Looking for an elastic constant C13 of 43.5 GPa within 1.0 GPa among 12 crystals of space group R-3, calculating one candidate at a time with CHGNet 0.3.0 in the chgnet package.

The table below gives the mean nearest-neighbour distance of each candidate, taken from earlier calculations.

```
candidate  mean nearest-neighbour distance (Å)
Na2TaOsO6                               2.0568
Li2NbVO6                                1.9384
KSbO3                                   2.1423
Mn3SO6                                  1.8568
Li2NbBiO6                               1.9868
La2NiHgO6                               2.0501
Li2TaSbO6                               2.0032
La2CdNiO6                               2.0337
Y2ZnNiO6                                1.9733
In6MoO12                                2.0511
Li2NbSbO6                               1.9988
Li2TaNbO6                               2.0079
```

Earlier work on crystals of space group R-3 suggests a rule of thumb: where the mean nearest-neighbour distance is larger, the elastic constant C13 is mostly lower. We follow it here. First candidate: Li2NbBiO6, with an elastic constant C13 of 110.2 GPa. Since the value exceeds the target, the next candidate is KSbO3, whose mean nearest-neighbour distance is larger at 2.1423 Å. Its result is 43.4 GPa. This one fits 43.5 GPa within the tolerance, so the search ends here after two runs.